### Lattice parameter b of Mo2SiGe3 (Pm) as a function of pressure

At which pressure does the lattice parameter b of Mo2SiGe3 (Pm) reach 3.39 Å, within 0.01 Å? Calculations with PBE in VASP answer this question. For this search, the permitted settings are 0, 5, 10 and 15 GPa and no others.

The first run, at 0 GPa, gives 3.45 Å. Because pressure usually shortens the lattice parameters, a value that is too high calls for a move toward 5 GPa. The run there gives 3.41 Å. Still short of the target after a step in the right direction, the search moves on to 10 GPa, which gives 3.38 Å. The target of 3.39 Å is met within the tolerance, and no further runs are needed.